The question was which of 14 crystals of space group R3m had a minimum direct gap of 0.579 eV, within 0.060 eV. The minimum direct gap was calculated for one candidate at a time with LDA in VASP. The following table lists the volume per atom of every candidate, as obtained in earlier calculations.

| candidate | volume per atom (Å³) |
|---|---|
| WTeSe | 22.0 |
| ZnCdSe2 | 24.4 |
| Al7AsP6 | 20.5 |
| MgZn4PbS6 | 21.0 |
| Si9Ge | 20.0 |
| GaInSe2 | 25.6 |
| Cd2SeS | 25.7 |
| InBN2 | 10.2 |
| CaSnO3 | 12.9 |
| InS | 24.9 |
| MgZnO2 | 11.5 |
| MoTeSe | 21.7 |
| Si3Ge | 20.4 |
| AlInCdO4 | 11.9 |

In earlier results for crystals of space group R3m, those with a larger volume per atom tended to have a smaller minimum direct gap. Candidates were chosen with this in mind. For the first candidate, Si9Ge, the result was 1.366 eV. Since the value exceeded the target, the next candidate was Cd2SeS, with a larger volume per atom of 25.7 Å³. Its result was 0.542 eV. As this crystal met the target of 0.579 eV, it was taken as the result of the search.